Screening films that contain aluminium for a given ionisation energy

Among 11 films that contain aluminium, which one has an ionisation energy of 4.823 eV, within 0.060 eV? PBE calculations in SIESTA 5.4.2 are run for one candidate at a time. Structures were relaxed with r2SCAN before these calculations.

Earlier calculations give the band gap of each candidate:

```
candidate	crystal structure	film	band gap (eV)
AlInP2(11-20)	R3m	4.0 Å	2.15
AlBN2(010)	Cm	6.7 Å	2.09
AlGa2Sb2As(11-20)	P3m1	6.4 Å	0.22
AlGaO3(010)	Cc	11.2 Å	3.10
ScAlO3(11-20)	R3c	5.1 Å	3.57
Al4GaSb4As(010)	Cm	6.5 Å	0.19
AlGaIn4As6(010)	Cm	6.3 Å	0.56
Al2AsP(110)	Pmn2_1	6.8 Å	1.79
AlAs(110)	zinc blende	10.0 Å	0.87
LaScAl2O6(100)	Imm2	8.0 Å	3.06
AlIn2SbAs2(010)	Imm2	4.3 Å	1.11
```

In earlier data on films that contain aluminium, candidates whose band gap is larger mostly also have an ionisation energy that is higher. The next pick relies on this.

1. Starting with AlGa2Sb2As(11-20) gives an ionisation energy of 4.751 eV.
2. Too low. Next is a crystal with a larger band gap, AlGaIn4As6(010) at 0.56 eV. Result: 4.808 eV.

This is the one that was looked for, with the target of 4.823 eV met.